Among 16 crystals of four elements, we seek a volume per atom of 10.002 Å³, within 0.700 Å³. Each trial is one PBEsol calculation in VASP 6.6.1. The mean atomic mass of each candidate is already known:

```
candidate     structure  mean atomic mass (u)
Zr3Hf5C2N6           Pm                 79.64
KAs4IO6          P6/mmm                 46.81
Zr2Ta3NbSn2          Pm                131.95
Hg3TeSeS           P3m1                140.07
CaMgAl4O8         F-43m                 21.45
HfPbSO2            Pmm2                 89.95
TiTaN2O            Fmmm                 54.57
Mg3ZnSi4O12          C2                 22.13
LiYZn4Ge4          P4mm                 64.79
Na2TaNO6            R32                 33.69
Sc2CdSnO6         P-6m2                 41.70
Ca2TaAlO6        P4/mmm                 38.41
KAg2BN2          I4/mmm                 48.94
Cu2HgSnTe4         Aem2                119.60
Ti4Nb4Si5Ge3         Pm                 57.59
MnFePb2O6        P4/mmm                 62.12
```

Earlier results for crystals of four elements show that a higher mean atomic mass mostly goes with a larger volume per atom. This guides the choice.

Candidate 1 is HfPbSO2, which gives 17.043 Å³. To bring the value down, we choose a lower mean atomic mass. KAs4IO6 has 46.81 u and gives 18.490 Å³. The value for KAs4IO6 is further off than before, against the rule of thumb. Mean atomic mass is not all that matters, and the search continues. Since the value is too high, CaMgAl4O8 follows, its mean atomic mass being lower at 21.45 u. It yields 10.182 Å³. Its value matches 10.002 Å³ within the tolerance, so this is the crystal looked for.